### Matching a target surface energy within films with (10-11) faces

Which of 17 films with (10-11) faces reaches a surface energy of 0.73 J/m²? A deviation of up to 0.09 J/m² is accepted. The candidates are calculated one after the other, using PET-OMat-S in UPET.

The following table gives the mean nearest-neighbour distance of the candidates. These values come from earlier calculations.

```
candidate,crystal structure,film,mean nearest-neighbour distance (Å)
Hf2P2S(10-11),P-3m1,6.2 Å,2.4548
NbB2(10-11),P6/mmm,12.5 Å,1.9813
Al3Ni2(10-11),R-3m,4.7 Å,2.3574
AlCu4(10-11),R-3m,9.2 Å,2.4807
IrRu(10-11),R-3m,9.4 Å,2.6225
FeSn(10-11),P6/mmm,8.4 Å,2.5747
Bi(10-11),R-3m,7.5 Å,3.1129
LiFe6Ge4(10-11),R-3m,8.4 Å,2.4362
Hf2SeN2(10-11),P-3m1,8.4 Å,2.2047
Ta2NbC3(10-11),P-62m,7.5 Å,2.0781
TiCo6Ge6(10-11),P6/mmm,11.4 Å,2.4108
NaHg2(10-11),P6/mmm,10.7 Å,3.1180
Li3In2(10-11),R-3m,11.7 Å,2.8579
NiTe2(10-11),CdI2 type,11.1 Å,2.5441
Mn4Cu(10-11),R-3m,6.4 Å,2.3575
CrB2(10-11),P6/mmm,9.6 Å,1.8564
MgZn2N2(10-11),P-3m1,5.1 Å,2.0862
```

Earlier results for films with (10-11) faces show a trend. Those with a larger mean nearest-neighbour distance mostly have a lower surface energy. This guides the choice of candidates. The first calculation is for AlCu4(10-11). The result is 1.26 J/m². Too high. The next pick is IrRu(10-11), whose mean nearest-neighbour distance is larger, at 2.6225 Å. It gives 2.77 J/m². Against expectation, IrRu(10-11) moved the result away from the target. The mean nearest-neighbour distance does not explain everything. Since the value is too high, NaHg2(10-11) follows. Its mean nearest-neighbour distance of 3.1180 Å is larger. The calculation gives 0.24 J/m². Linear estimate: mean nearest-neighbour distance of about 3.0220 Å. Nearest remaining candidate: Bi(10-11), at 3.1129 Å. Result: 0.25 J/m². The value lies below the target. So the next candidate should have a smaller mean nearest-neighbour distance. Li3In2(10-11) is chosen, at 2.8579 Å. Its result is 0.65 J/m². Its value meets the target of 0.73 J/m² within the tolerance. The search stops with this crystal.